### Finding the biaxial strain in the (0001) plane that gives TiAs (NiAs type) the right volume per atom

This search looks for the biaxial strain in the (0001) plane that brings the volume per atom of TiAs (NiAs type) to 17.677 Å³, to within 0.020 Å³, using PBEsol in CP2K 2026.2. Runs are available at -0.8, 0, +0.8 and +1.6 % and at no other settings.

Starting at 0 %, the calculation returns 17.395 Å³.
It is known that stretching a crystal usually gives it more volume. Since the value found so far is too low, the search shifts accordingly to +0.8 %, where the result is 17.530 Å³.
Fitting a straight line to the last two points puts the target near +1.67 %. At +1.6 %, the nearest setting available, the result is 17.672 Å³.
That is within the tolerance, so the search ends there, after three runs.